The question here is at which thickness of a film with (11-20) faces the ionisation energy of GaAgBrN (R3m) reaches 6.350 eV, within 0.010 eV. Calculations with r2SCAN in the unnamed plane-wave code are used to answer it. Only the settings 5, 6.6, 8.3 and 10 Å can be used for the calculations.

At 10 Å, the first calculation gives 6.379 eV. The starting setting sat at the edge of what is available, and the value it produced is too high. That leaves only settings on one side. Running 6.6 Å next gives 5.892 eV.

The results at 6.6 Å and 10 Å bracket the target. A run at 8.3 Å, between them, gives 6.352 eV. This is within the tolerance, so the search ends here after three runs.

The table below lists every run described above, in the order in which they were carried out.

| thickness (Å) | ionisation energy (eV) |
|---|---|
| 10 | 6.379 |
| 6.6 | 5.892 |
| 8.3 | 6.352 |